### Which of the crystals that contain tantalum has the wanted elastic constant C11

We search 11 crystals that contain tantalum for an elastic constant C11 of 672.5 GPa, allowing 20.0 GPa. The candidates are calculated one after another with r2SCAN, using VASP.

The table below lists the mean nearest-neighbour distance of every candidate, taken from earlier calculations.

```json
[
  {"candidate": "TaFeSb", "structure": "half-Heusler", "mean nearest-neighbour distance (Å)": 2.562},
  {"candidate": "TaW2N3", "structure": "R32", "mean nearest-neighbour distance (Å)": 2.202},
  {"candidate": "TaNbSi2", "structure": "P4/mmm", "mean nearest-neighbour distance (Å)": 2.566},
  {"candidate": "TaAgO3", "structure": "cubic perovskite", "mean nearest-neighbour distance (Å)": 2.145},
  {"candidate": "TaAlFe2", "structure": "Heusler", "mean nearest-neighbour distance (Å)": 2.540},
  {"candidate": "HfTaC2", "structure": "P4/mmm", "mean nearest-neighbour distance (Å)": 2.264},
  {"candidate": "TaN", "structure": "rock salt", "mean nearest-neighbour distance (Å)": 2.202},
  {"candidate": "Hf3TaC4", "structure": "Pm-3m", "mean nearest-neighbour distance (Å)": 2.292},
  {"candidate": "TaN", "structure": "NiAs type", "mean nearest-neighbour distance (Å)": 2.235},
  {"candidate": "TaCo", "structure": "CsCl type", "mean nearest-neighbour distance (Å)": 2.661},
  {"candidate": "TaAlCuPt", "structure": "F-43m", "mean nearest-neighbour distance (Å)": 2.690}
]
```

Among crystals that contain tantalum, a larger mean nearest-neighbour distance mostly goes with a lower elastic constant C11, according to earlier results. We use this to choose the next candidate. Our first choice is TaFeSb, and its elastic constant C11 is 358.7 GPa. The result is below the target. We therefore turn to a crystal with a smaller mean nearest-neighbour distance, namely TaW2N3 (2.202 Å), and obtain 674.3 GPa. No further crystals need to be checked, since this one is within the tolerance of the target.